This section determines the share of O replaced by N at which Mg4CdCuO6 (P2/m) attains a lattice parameter c of 7.54 Å, with a tolerance of 0.01 Å. All runs use LDA in VASP. The settings open to calculation are 0, 4.17, 8.33 and 16.67 %.

A first calculation at 4.17 % gives 7.50 Å. The result lies below the target. A single run cannot reveal the trend, so the next run is at 8.33 %. The value there is 7.48 Å.

The value moved away from the target. We therefore turn to 0 %, on the other side, which yields 7.54 Å. This lies within the tolerance. The search ends here.